To identify which of 8 crystals of space group P-3m1 has a Young's modulus of 37 GPa within 9 GPa, we calculate the candidates one at a time with PET-MAD-S 1.6 in UPET.

The table below lists the mean nearest-neighbour distance of each candidate from earlier calculations.

```json
[
  {"candidate": "Mg3P2", "mean nearest-neighbour distance (Å)": 2.58},
  {"candidate": "AlCu2Pt", "mean nearest-neighbour distance (Å)": 2.58},
  {"candidate": "Al2W4CN", "mean nearest-neighbour distance (Å)": 2.31},
  {"candidate": "TiAlWC", "mean nearest-neighbour distance (Å)": 2.28},
  {"candidate": "BaSrMg4P4", "mean nearest-neighbour distance (Å)": 2.73},
  {"candidate": "La3CdHg2", "mean nearest-neighbour distance (Å)": 3.33},
  {"candidate": "Na3ICl2", "mean nearest-neighbour distance (Å)": 2.90},
  {"candidate": "CuAu3Sn4", "mean nearest-neighbour distance (Å)": 2.73}
]
```

For crystals of space group P-3m1, earlier results link a larger mean nearest-neighbour distance to a lower Young's modulus in most cases, which directs the search.

The search begins with Mg3P2, which yields 89 GPa. The value exceeds the target, and we choose CuAu3Sn4, whose mean nearest-neighbour distance is larger at 2.73 Å. It gives 60 GPa. The last two results place the target at a mean nearest-neighbour distance of about 2.85 Å on a straight line. Nearest among the remaining crystals is Na3ICl2 (2.90 Å), which gave 36 GPa. This crystal is the one sought, and the search ends.